The goal is a bulk modulus of 56 GPa, to within 1 GPa, among 15 crystals that contain selenium. Candidates are calculated one after another with Stillinger-Weber in LAMMPS 22 Jul 2025.

Previous calculations provide the mean nearest-neighbour distance for each candidate, shown in the table.

```
candidate     structure  mean nearest-neighbour distance (Å)
Zn4Te2SeS          P3m1                               2.4748
Zn2Cd3TeSeS3         P1                               2.4682
Zn4TeSe3            R3m                               2.4773
Zn4TeSeS2         I-42m                               2.4247
Zn3Hg2Se3S2         R3m                               2.4564
Zn3Hg5Se4S4          Cm                               2.4858
Cd4HgTe2Se3          Cm                               2.6630
Zn4CdTe4Se          R3m                               2.6027
Cd3HgTe2SeS          Cm                               2.6294
Cd3HgTe3Se           Cm                               2.7166
Zn3Cd2Se4S          R3m                               2.4563
Cd7SeS6             R3m                               2.5305
ZnHgSe2              Cm                               2.5026
Hg4TeSeS2            Cm                               2.5806
Cd4Te3Se          P-4m2                               2.7446
```

In earlier results for crystals that contain selenium, mean nearest-neighbour distances and bulk moduli mostly move in opposite directions: a larger mean nearest-neighbour distance, a lower bulk modulus. The selection follows this trend. First run: Cd3HgTe2SeS, giving 48 GPa. Too low, so next comes a crystal with a smaller mean nearest-neighbour distance: Hg4TeSeS2, at 2.5806 Å. It gives 56 GPa. This is the crystal that was looked for. Total: two runs.